The strain along [100] under uniaxial stress at which the volume per atom of SnPbSeS (Amm2) reaches 26.65 Å³, within 0.01 Å³, was sought by calculations at the rev-vdW-DF2 level with VASP 6.6.1. Calculations can be performed only at the following settings: -0.8, 0, +0.8 and +1.6 %.

The first run, at 0 %, gave 26.52 Å³. So far the result is too low. It is known that stretching a crystal usually gives it more volume. Accordingly, +1.6 % is chosen as the next setting, and 26.64 Å³ is obtained. The tolerance is met, and the search is concluded with two runs in total.